**A search for a set electron affinity across films with (11-20) faces**

We search 11 films with (11-20) faces for an electron affinity of 3.79 eV within 0.05 eV, running rev-vdW-DF2 in VASP on one candidate after another. These calculations use structures previously relaxed with PBEsol.

The following table gives the band gap of the candidates, taken from earlier calculations.

```
candidate        crystal structure             film  band gap (eV)
Si2GeC(11-20)                 P3m1            3.5 Å           0.27
ScAlInN3(11-20)               P3m1            9.4 Å           0.40
Al4C3(11-20)                  R-3m            6.7 Å           1.41
AlInSbP(11-20)                 R3m           10.5 Å           0.33
ScInSe3(11-20)            P6_3/mmc            8.6 Å           0.99
KYF4(11-20)                   R-3m            4.0 Å           6.24
LiAlS2(11-20)                 P3m1           11.3 Å           2.41
Pb2SeS(11-20)                 R-3m            4.3 Å           1.54
NbCuO3(11-20)                 R-3c           10.3 Å           0.92
SnPbSeS(11-20)                 R3m            8.4 Å           0.88
Si3Ge(11-20)                   R3m  7.8 Å, H-capped           1.21
```

Earlier results show a trend within films with (11-20) faces. A larger band gap mostly comes with a smaller electron affinity, which points to the next candidate.

1. The first candidate is Pb2SeS(11-20), with an electron affinity of 3.40 eV.
2. Below target. Next comes SnPbSeS(11-20), with a smaller band gap (0.88 eV), and the result is 3.77 eV.

SnPbSeS(11-20) meets the target with 3.77 eV, after two runs.